We searched 17 crystals of three elements for a band gap of 4.737 eV (within 0.200 eV). The band gap of each candidate was computed in turn with PBE0@PBE in GPAW. The geometries used throughout were relaxed beforehand with r2SCAN, a different method from the one used for the properties.

For guidance we list the known mean atomic mass of each candidate:

```
candidate         structure  mean atomic mass (u)
K4CdSb2                R-3m                  73.2
Na3YCl6                 R-3                  37.1
LaTaO4                P-4m2                  64.0
Al2Ga3Sb5              Imm2                  87.2
Si3SnO8                C2/m                  27.6
HfPbO3     cubic perovskite                  86.7
GaB2As3                Imm2                  52.7
Pb2TeO5                C2/m                  77.7
GeSnO4                 P321                  42.6
TlSbO3                  R-3                  74.8
CdSnO3                   Cm                  55.8
MgZnO2                 R-3m                  30.4
YGa5N6                P-3m1                  43.5
AlGaO3                  R32                  28.9
AlIn2N3                Imm2                  49.8
Cd4SeS3                P3m1                  78.1
AlIn5N6                P31m                  57.1
```

In earlier results for crystals of three elements, candidates with a higher mean atomic mass mostly had a smaller band gap, so we let the mean atomic mass steer the search.

Calculating YGa5N6 first, we find a band gap of 2.441 eV. The result falls short of the target, which points to a lower mean atomic mass. We therefore take Si3SnO8 (27.6 u) and obtain 6.216 eV. Following a straight line through the previous two results, the target lies at a mean atomic mass of about 33.8 u. We therefore take Na3YCl6, whose mean atomic mass of 37.1 u is closest among the rest, and obtain 7.761 eV. Against expectation, the value for Na3YCl6 moved away from the target, so the mean atomic mass is only part of the picture. We continue nonetheless. To bring the result down, we pick a crystal with a higher mean atomic mass, namely GeSnO4 (42.6 u), and obtain 4.762 eV. That result lies within the tolerance, which makes this crystal the one sought. The search took four runs in total.